We look for a crystal with a formation energy of -0.72 eV/atom, give or take 0.08 eV/atom, among 11 crystals of space group R3. Each candidate is calculated in turn with PBEsol in the unnamed code. The candidates and their mean nearest-neighbour distance, as known from earlier calculations, are these:

```
candidate    mean nearest-neighbour distance (Å)
TiNiBi2Se6                                2.5566
Mg2SiSnO6                                 1.8814
AlGa3O6                                   1.9071
Al3InO6                                   1.8977
Mg2GeSnS6                                 2.4464
TiZn2GeO6                                 1.8989
Si13C                                     2.1894
Cu2GeSnO6                                 1.9541
LuGa4In3O12                               2.0055
Ti2FeRuO6                                 1.9342
ZrHf3WMoN6                                2.2175
```

Among crystals of space group R3, a larger mean nearest-neighbour distance mostly goes with a higher formation energy, according to earlier results. This guided which candidate to try next.

The search begins with ZrHf3WMoN6. Its formation energy is -1.15 eV/atom. Since the value is too low, the next choice is Mg2GeSnS6, with a larger mean nearest-neighbour distance of 2.4464 Å. Its result is -0.75 eV/atom. This is the crystal we were looking for, so the search ends here.